Here the question is which of 15 crystals that contain nitrogen reaches a band gap of 2.75 eV, within 0.08 eV. The candidates are calculated with PBE in CP2K 2026.2, one at a time. These calculations start from structures that had been relaxed with PBEsol, not with the method used for the values themselves. The following table lists the candidates together with their mean atomic mass, which is already known.

```
candidate   structure  mean atomic mass (u)
YSc3InN5         Imm2                  40.9
Zr5HfCN5         P3m1                  59.7
Y2Ga3InN6        P31m                  48.8
ZrMoN2          P-3m1                  53.8
Ta3CN2           Imm2                  97.1
HfSn5N8         F-43m                  63.1
Mn3GaN          Pm-3m                  49.7
HfNb2N3         P-3m1                  67.7
Nb2CN          P4/mmm                  53.0
Al2B3N5           R3m                  15.6
ScGa2InN4       P-42m                  44.4
HfN           WC type                  96.2
Zr3Si3N8           Pm                  33.6
Al3Ga2InN6         Cm                  34.9
YAl2InN4          I-4                  39.2
```

Earlier results for crystals that contain nitrogen show that those with a higher mean atomic mass mostly have a smaller band gap, and this guides the choice of candidates.

The search starts with Mn3GaN, which gives 0.00 eV. That is too low, so the next candidate should have a lower mean atomic mass: Zr3Si3N8, at 33.6 u. It gives 1.90 eV. Below the target: a lower mean atomic mass is needed, and Al2B3N5, at 15.6 u, gives 2.70 eV. Since the result lies within the tolerance of the target, this is the crystal we were searching for.